### Finding the strain along [001] under uniaxial stress that gives SnO2 (I4_1/amd) the wanted maximum zone-centre phonon frequency without LO shift

Goal: find the strain along [001] under uniaxial stress at which the maximum zone-centre phonon frequency without LO shift of SnO2 (I4_1/amd) reaches 749.8 cm⁻¹, within 0.6 cm⁻¹. Calculations with LDA in VASP answer this. Possible settings: 0, +1, +2 and +3 % only.

Starting at +2 %: 753.4 cm⁻¹. Too high. With one point the direction is unknown, so the next run is at 0 %, giving 745.7 cm⁻¹. Following a straight line through the last two runs, about +1.1 % should hit the target. At +1 %, the nearest setting available, the result is 749.6 cm⁻¹. The search ends with this run, as the result lies within the tolerance.